### LiCuS (half-Heusler): tuning the maximum zone-centre phonon frequency without LO shift through the pressure

The task is to find the pressure that brings the maximum zone-centre phonon frequency without LO shift of LiCuS (half-Heusler) to 435 cm⁻¹, within 5 cm⁻¹. Each run is a calculation with PBEsol in VASP 6.6.1. Only the settings 0, 4, 8 and 12 GPa can be computed. Values between them are not available.

The first run, at 0 GPa, gives 390 cm⁻¹. The value from the first run is too low. That run used the outermost setting, so nothing lies further in that direction. We therefore turn to 4 GPa, and obtain 420 cm⁻¹.

The step was in the right direction but too small. The next setting is 8 GPa. There the value is 447 cm⁻¹. The target of 435 cm⁻¹ falls between the results of 4 GPa and 8 GPa, which are adjacent settings. Both miss the tolerance. We therefore report 8 GPa as the closest, with 447 cm⁻¹. A linear estimate gives about 6.2 GPa for the target.